The mean nearest-neighbour distance of La2ScAlO6 (I4/m) is to be brought to 2.036 Å, with a tolerance of 0.001 Å, by varying the biaxial strain in the (100) plane. All values are obtained from PET-MAD-S 1.6 calculations in UPET 0.3.1. Only a limited set of settings is available for the calculations, namely 0, +0.5, +1 and +1.5 %.

A starting value of 2.047 Å is obtained at +1 %. The next setting is fixed by the observation that stretching a crystal usually moves its atoms apart. As the present value is too high, the run is made at +0.5 %. It gives 2.041 Å.

The linear estimate from the last two runs is about +0.08 %. Since 0 % is the nearest available setting, it is chosen, and it gives 2.036 Å. Since this lies within the tolerance, no further run is needed.